**Which of the crystals that contain aluminium has the wanted effective electron mass**

Question: which of 13 crystals that contain aluminium has an effective electron mass of 0.28 mₑ, within 0.02 mₑ? Effective electron mass was calculated one candidate at a time with r2SCAN in the unnamed code.

Known band gaps from earlier calculations, per candidate:

```
candidate           structure  band gap (eV)
AlI3O9                   P6_3           4.00
Al5InAs6                 P31m           1.92
AlIn3AsP3                  Cm           1.39
Al2GaInN4                  Cm           2.37
ScAlO3       cubic perovskite           1.82
ScAl2InN4               P-42m           2.78
AlGa5Sb2As4                P1           0.71
BaHfAl2O6              P4/mmm           2.54
AlGa2As2P                  Pm           1.67
Sc2AlIn3N6                 Cm           1.59
YAlGa2O6                   Cm           3.70
Al2GaBN4                   Pm           3.89
Al2TeSe4                 I4/m           1.71
```

Among crystals that contain aluminium, a larger band gap has mostly gone with a larger effective electron mass in earlier results, so the search uses that. YAlGa2O6 first: 0.35 mₑ. The result is too high. ScAl2InN4, whose band gap is 2.78 eV and so smaller, gives 0.28 mₑ. Within tolerance: ScAl2InN4 gives 0.28 mₑ. Total: two runs.